Target: an effective electron mass of 0.26 mₑ, within 0.01 mₑ. Candidates: 10 crystals that contain strontium. Each is calculated in turn with WC, using FLEUR. The crystal structures were relaxed beforehand with r2SCAN.

Each candidate's band gap, as found in earlier calculations, is given in the table.

| candidate | structure | band gap (eV) |
|---|---|---|
| Sr2CaO3 | P-3m1 | 3.26 |
| SrAgSCl | P4/nmm | 1.12 |
| Sr2HfSiO6 | Fm-3m | 4.27 |
| Sr2AuP | Heusler | 0.53 |
| Sr2CaSe3 | P-3m1 | 2.06 |
| Sr2CaTe3 | P-3m1 | 1.61 |
| Sr2YSbO6 | Fm-3m | 3.72 |
| Sr2GaSbO6 | Fm-3m | 1.07 |
| Sr3AsBr3 | Pm-3m | 1.47 |
| SrCa2AsBr3 | P4/mmm | 1.31 |

Guide: among crystals that contain strontium, earlier results link a larger band gap with a larger effective electron mass in most cases.

The first candidate is Sr2HfSiO6. Its effective electron mass comes out as 0.69 mₑ.

The value exceeds the target, so the choice moves to a smaller band gap. Sr2GaSbO6 (1.07 eV) gives 0.20 mₑ.

A linear estimate puts the target at a band gap of about 1.46 eV. Sr3AsBr3, at 1.47 eV, is the nearest remaining candidate and gives 0.39 mₑ.

The last two results give a linear estimate of about 1.20 eV for the band gap. Among the rest, SrAgSCl (1.12 eV) is nearest. It gives 0.26 mₑ.

This is the crystal sought, and the search stops here after four runs.